## GeTe (single layer): finding the biaxial strain in its plane for a given band gap

For GeTe (single layer), which biaxial strain in its plane gives a band gap of 0.617 eV, within 0.030 eV? Each run is an RPBE calculation in PySCF. Structures: relaxed first with PBEsol, a separate method. Runs can be made only at -1.5, 0, +1.5 and +3 %. Settings in between cannot be run.

A first calculation at +1.5 % yields 0.811 eV. The result exceeds the target. To find the direction, a second run is made at +3 %. Result: 0.953 eV.

From the last two runs, a straight line puts the target at about -0.5 %. At 0 % the value is 0.622 eV. This lies within the tolerance. The search ends.